# Determination of the biaxial strain in the (010) plane required for a target density in MgCd5S6 (Cm)

The aim was to identify the biaxial strain in the (010) plane at which MgCd5S6 (Cm) has a density of 4.38 g/cm³, within 0.01 g/cm³. To this end, r2SCAN+rVV10 calculations were carried out with the unnamed code. Runs can be performed only at the settings -3.6, -2.4, -1.2 and 0 %, and no intermediate values are accessible.

A value of 4.48 g/cm³ resulted from the initial run at -2.4 %.

The value obtained so far was too high. Since stretching a crystal usually lowers its density, the search moved to 0 %, which gave 4.38 g/cm³.

The deviation from the target of 4.38 g/cm³ is smaller than the tolerance, and the search was stopped at this point.